**Adjusting pressure to reach a target refractive index at 193 nm in Rb2KNb3O9 (P3m1)**

The question is at which pressure the refractive index at 193 nm of Rb2KNb3O9 (P3m1) reaches 1.46, within 0.02. Calculations with PBEsol in VASP are used to answer it. It should be recorded that runs were possible at 0, 3, 6 and 12 GPa and at no other settings.

The initial run at 0 GPa returned 1.58. Because the first run was made at the extreme setting and its result was too high, the search can proceed in one direction only. The run at 6 GPa followed and gave 1.43. With the target between the values at 0 GPa and 6 GPa, the intermediate setting 3 GPa was tried. It gave 1.51. No available setting gives a result within the tolerance. The two settings on either side of the target of 1.46 are 3 GPa and 6 GPa, and the closer of them is 6 GPa, which gave 1.43. Linear interpolation between their results indicates a setting of about 4.9 GPa.